The question was at which strain along [0001] under uniaxial stress the volume per atom of SiSnC2 (P3m1) reaches 12.909 Å³, within 0.010 Å³. I answered it with PBEsol calculations in VASP. The setup allows runs at -3, -2, -1 and 0 %, but not at any other setting.

The first run, at 0 %, gave 13.080 Å³.

With the current value too high, and given that stretching a crystal usually gives it more volume, the sensible next step was -2 %. It produced 12.902 Å³.

Since that falls inside the tolerance, no further runs were needed. In total it took two runs.

Exactly 12.909 Å³ should lie at about -1.92 %, interpolating between the runs.